## Which of the crystals that contain tantalum reaches a wanted formation energy

Here I try to find, out of 10 crystals that contain tantalum, one whose formation energy is 0.177 eV/atom within 0.040 eV/atom. Each candidate is calculated separately with r2SCAN in VASP. From earlier calculations, I already have the mean nearest-neighbour distance for every candidate:

| candidate | mean nearest-neighbour distance (Å) |
|---|---|
| HfTa2C3 (P-3m1) | 2.2495 |
| Ta2SiGe3 (C2) | 2.5844 |
| Ta3Pd8Si (P-6m2) | 2.6128 |
| HfTa3O8 (C2/m) | 2.0241 |
| Ti2Ta3C5 (I4/mmm) | 2.1633 |
| TaW4Mo3 (Pm) | 2.6072 |
| TaNb3As2P2 (Pmm2) | 2.5670 |
| TaCu (CsCl type) | 2.6843 |
| TiTaNb2 (Heusler) | 2.8461 |
| TaCoIrRu (Pmmm) | 2.6768 |

Earlier results for crystals that contain tantalum show that those with a larger mean nearest-neighbour distance mostly have a higher formation energy. I used this to choose among the candidates.

I start with Ta3Pd8Si, whose formation energy comes out at −0.278 eV/atom.

The result is too low. I move to a larger mean nearest-neighbour distance and try TaCu (2.6843 Å), which gives 0.198 eV/atom.

This crystal meets the target of 0.177 eV/atom, which ends the search.